## Tuning the lattice parameter a of GaTe (P6_3/mmc) by pressure

At which pressure does the lattice parameter a of GaTe (P6_3/mmc) come to 3.942 Å? The answer is found by calculations with LDA in SIESTA. A deviation of up to 0.009 Å is accepted. The available settings are limited to 0, 2, 4, 6 and 8 GPa.

The starting setting is 0 GPa. The calculated value there is 4.049 Å.

The value so far is too high. Since pressure usually shortens the lattice parameters, the next setting is taken from the side this points to. That setting is 2 GPa. It gives 3.994 Å.

Fitting a straight line to the last two runs gives an estimate of 3.9 GPa. The run is made at 4 GPa, the nearest available setting. The result is 3.947 Å.

The result is close enough to the target. The search finishes after three runs.